Search among crystals of space group R-3m for a set minimum direct gap

The task is to find a minimum direct gap of 0.830 eV, within 0.090 eV, among 11 crystals of space group R-3m. Candidates are calculated one at a time using r2SCAN+D3(BJ) in VASP.

For each candidate, the volume per atom is known from earlier calculations and is shown below.

| candidate | volume per atom (Å³) |
|---|---|
| Bi2Te2Se | 32.94 |
| TiS2 | 20.82 |
| NaTlF2 | 15.96 |
| Sb2Te2Se | 30.83 |
| MgCdS2 | 18.65 |
| GaAgO2 | 11.89 |
| P2Te2Se | 24.15 |
| LiSbSe2 | 22.47 |
| P2Te2S | 23.07 |
| As2Te2Se | 26.43 |
| MgTe | 32.80 |

The choice is guided by earlier results for crystals of space group R-3m: where the volume per atom is larger, the minimum direct gap is mostly smaller. The first candidate is GaAgO2, and its minimum direct gap comes out as 2.345 eV. The result exceeds the target. We move to a larger volume per atom and take LiSbSe2 (22.47 Å³), which yields 0.856 eV. The result is close enough to 0.830 eV, and this crystal completes the search.